## Finding the biaxial strain in the (001) plane that gives GaAl3N4 (Cm) the wanted band gap

Using PBE in CP2K, I search for the biaxial strain in the (001) plane at which the band gap of GaAl3N4 (Cm) equals 3.70 eV, within 0.01 eV. All structures come from an earlier relaxation with PBEsol. I can only run the calculation at the following settings: -1.5, -1, -0.5 and 0 %.

At 0 % the calculation gives 3.57 eV.

Since I began at an extreme setting and the value was too low, every remaining candidate lies on one side of it. I therefore move to -1 % and obtain 3.66 eV.

The linear estimate from the last two runs puts the target at about -1.44 %. The nearest setting I can use is -1.5 %, and there I get 3.69 eV.

That meets the tolerance, and the search is complete.